At which biaxial strain in the (001) plane does the volume per atom of In3As2P (I-4m2) reach 27.30 Å³, within 0.05 Å³? This is answered by calculations with PBEsol in VASP. For this question, the available settings are -1.5, 0, +1.5 and +3 % only.

Starting at -1.5 %, the calculation gives 26.91 Å³. Result so far: too low. Physical basis for the next step: stretching a crystal usually gives it more volume. Next setting: +1.5 %, giving 27.61 Å³. The last two results, joined by a straight line, meet the target at about +0.2 %. At 0 %, the available setting closest to this, the result is 27.28 Å³. The answer is therefore 0 %, which gives 27.28 Å³. The search required three runs.